# Finding a target band gap among crystals of space group Cm

Among 12 crystals of space group Cm, the task is to find one with a band gap of 4.22 eV, within 0.10 eV. Candidates were run with HSE06@PBE in GPAW, one by one. The crystal structures were relaxed beforehand with r2SCAN, a different method from the one used for the values here.

The mean atomic mass of every candidate is already known and is listed below.

```
candidate,mean atomic mass (u)
BeCd4Te3Se2,99.9
Al3GaIn2Sb6,92.6
AlGaIn2P4,56.3
ZrSi2Ge4SnO16,33.9
In2SiGeO7,40.2
Al3Ga3SbAs5,65.5
GaIn3As2P2,78.2
Si4Ge5Sn,59.4
AlGaIn4N6,53.3
Cd5HgTe6,127.4
Na3Y3Se5S,63.6
Zn2Al3InO8,32.5
```

The choice is guided by earlier results for crystals of space group Cm. In these, crystals with a higher mean atomic mass mostly have a smaller band gap.

1. First in line is Si4Ge5Sn. Its band gap is 0.87 eV.
2. The value falls short, which points to a crystal with a lower mean atomic mass. Next is Zn2Al3InO8 (32.5 u), giving 4.15 eV.

The search is finished: this is the crystal that was sought, found after two runs.